The longitudinal speed of sound of crystals of space group P-6m2: a targeted search

The question addressed here is which of 11 crystals of space group P-6m2 has a longitudinal speed of sound of 7.515 km/s, within 0.100 km/s. The longitudinal speed of sound is calculated with PBEsol in the unnamed plane-wave code, one candidate at a time.

The mean atomic mass of each candidate is already known and is listed below.

```
candidate,mean atomic mass (u)
HfTi2NbN4,52.89
V3MoN4,38.10
NbMo3N4,54.60
Nb3MoN4,53.84
Ta3MoN4,86.85
TaMoC2,75.23
Cu6PtRh,84.91
Mo2SiC,58.00
Mo2AsN,70.21
Ta3V2N5,71.48
W2SiGe,117.10
```

Within crystals of space group P-6m2, earlier results show a lower longitudinal speed of sound mostly accompanying a higher mean atomic mass, which guides the selection. The first crystal calculated is NbMo3N4, with the result 8.687 km/s. This is too high, so a crystal with a higher mean atomic mass is taken next: Ta3V2N5, whose mean atomic mass is 71.48 u. It gives 7.553 km/s. This candidate meets the target of 7.515 km/s: Ta3V2N5 gives 7.553 km/s. The search required two runs.